For Mo2Te3Se (P3m1), the question is what biaxial strain in the (0001) plane gives a minimum direct gap of 0.784 eV, within 0.009 eV. Runs at different settings were calculated in VASP 6.6.1 with rev-vdW-DF2. Only a fixed set of settings is available for the runs, namely -0.75, 0, +0.75 and +1.5 %.

The search starts at 0 %, where the result is 0.845 eV.

Because the result is too high and the direction is not yet known, a second run is made at +0.75 %. This gives 0.782 eV.

This result is close enough to the target of 0.784 eV, and the search stops after two runs.